# Screening crystals of space group P4/mmm that contain sulfur for a target density

We searched among 9 crystals of space group P4/mmm that contain sulfur for one with a density of 5.740 g/cm³, within 0.100 g/cm³, calculating the density with SevenNet-l3i5 in SevenNet for one candidate at a time.

Each candidate's mean atomic mass was known beforehand and is given in the table below.

\begin{tabular}{lr}
\hline
candidate & mean atomic mass (u) \\
\hline
LaYGa2S6 & 56 \\
Sn2SeS & 87 \\
CaW2PbS6 & 81 \\
Mg3ZnSe3S & 51 \\
CdPbSeS & 108 \\
LaVSO2 & 51 \\
CdHg2SnS4 & 95 \\
K2TaNbS6 & 54 \\
Zn6TeSe2S3 & 65 \\
\hline
\end{tabular}

Among crystals of space group P4/mmm that contain sulfur, earlier results indicate that a higher mean atomic mass is mostly accompanied by a higher density. This relation was used to select the next candidate.

1. The first candidate, CdHg2SnS4, gives a density of 7.099 g/cm³.
2. The value exceeds the target, and we therefore selected Zn6TeSe2S3, whose mean atomic mass of 65 u is lower. Its calculation gives 5.633 g/cm³.
3. As the value lies below the target, the search continued with CaW2PbS6, which has a higher mean atomic mass of 81 u and gives 6.186 g/cm³.

With the aim of reaching 5.740 g/cm³, the search was guided by a rule that, together with the values computed so far, narrows the mean atomic mass of the wanted crystal to between 65 u and 81 u. Since no candidate left untried has a mean atomic mass in this window, the search stops at this point. In three runs, the nearest value was 5.633 g/cm³, found for Zn6TeSe2S3.